The question is at which strain along [0001] under uniaxial stress the volume per atom of Si3N4 (P31c) reaches 10.45 Å³, within 0.01 Å³. It is answered by PBEsol calculations in VASP. Runs can be performed at the following settings only: -1.5, -1, -0.5 and 0 %.

First, 0 % is tried. This gives 10.53 Å³. Because stretching a crystal usually gives it more volume, a value that is too high indicates on which side the next setting should lie. The setting −1 % was taken and yielded 10.48 Å³. About −1.60 % is obtained as a linear estimate from the last two runs. −1.5 % is the nearest setting available, and 10.45 Å³ is found there. This result is accepted, as it falls within the tolerance of the target. The search required three runs.